Which of 11 crystals of four elements reaches a maximum zone-centre phonon frequency without LO shift of 301 cm⁻¹, within 20 cm⁻¹? We compute candidates one by one using PBEsol in VASP 6.6.1.

The table below gives the mean atomic mass, known in advance, for each candidate.

<table>
<tr><th>candidate</th><th>mean atomic mass (u)</th></tr>
<tr><td>Al2InBiP2 (Cm)</td><td>73.3</td></tr>
<tr><td>Al2GaInSb4 (P3m1)</td><td>90.7</td></tr>
<tr><td>In2BSbAs2 (I-4m2)</td><td>85.3</td></tr>
<tr><td>ScAg2SbS4 (P2/m)</td><td>63.8</td></tr>
<tr><td>AlGaInN3 (Imm2)</td><td>42.3</td></tr>
<tr><td>Si4GePbN8 (F-43m)</td><td>36.0</td></tr>
<tr><td>Mg2HfTiO6 (I4mm)</td><td>37.1</td></tr>
<tr><td>La2ZnNiO6 (R-3)</td><td>49.8</td></tr>
<tr><td>Li2VMoO4 (C2/m)</td><td>28.1</td></tr>
<tr><td>NaLiBrCl (R3m)</td><td>36.3</td></tr>
<tr><td>NaYSO (P3m1)</td><td>40.0</td></tr>
</table>

Within crystals of four elements, earlier results show that a higher mean atomic mass mostly means a lower maximum zone-centre phonon frequency without LO shift. The search relies on this rule for these crystals only. Mg2HfTiO6 goes first, with a maximum zone-centre phonon frequency without LO shift of 851 cm⁻¹. We need a lower value and turn to Al2GaInSb4, with a higher mean atomic mass of 90.7 u. It returns 315 cm⁻¹. This crystal is the one the search looks for, so it stops here.